The target was a shear modulus of 39.0 GPa, with a tolerance of 3.0 GPa, and the candidates were 10 crystals that contain nitrogen. Each run used rev-vdW-DF2 in VASP 6.6.1 and covered a single candidate.

Before the search, we gathered the volume per atom of each candidate from earlier calculations:

| candidate | structure | volume per atom (Å³) |
|---|---|---|
| B3SbN2 | P31m | 13.776 |
| BN | wurtzite | 5.939 |
| B3AsN2 | Cm | 10.546 |
| AlN | P-6m2 | 11.883 |
| B3PN2 | Cm | 9.652 |
| GaB5N6 | P-62m | 9.642 |
| Ag2C2SN2O | Pm | 17.206 |
| InN | wurtzite | 15.833 |
| Al5BN6 | P-62m | 11.829 |
| InN | NiAs type | 13.216 |

Among crystals that contain nitrogen, earlier results showed that the shear modulus was mostly lower where the volume per atom was larger. The search followed this trend. We began with AlN and obtained 49.9 GPa. Since the last result was too high, a candidate with a larger volume per atom was taken. For InN (NiAs type) (13.216 Å³), 37.2 GPa was obtained. With the value inside the tolerance around the target of 39.0 GPa, this crystal was the answer, found after two runs.